Goal: a minimum direct gap of 3.03 eV for CdZnS2 (R3m), within 0.01 eV, by choice of thickness of a film with (11-20) faces. The runs are done with HSE06@PBE in GPAW. The geometries used here come from earlier relaxations with r2SCAN. Only the settings 5.9, 7.9, 9.9 and 11.8 Å are available for runs.

Starting at 11.8 Å gives 2.81 eV.
The first result, taken at an end of the range, was too low. This leaves only one direction open. Running with 9.9 Å gives 2.87 eV.
Still on the same side of the target, we go on to 7.9 Å. This gives 2.99 eV.
The last step went the right way but not far enough. The next run, at 5.9 Å, gives 3.03 eV.
The result lies within the tolerance, and the target of 3.03 eV is met after four runs.

The table gives each of these runs in the order in which they were carried out.

```
thickness (Å)  minimum direct gap (eV)
11.8                              2.81
9.9                               2.87
7.9                               2.99
5.9                               3.03
```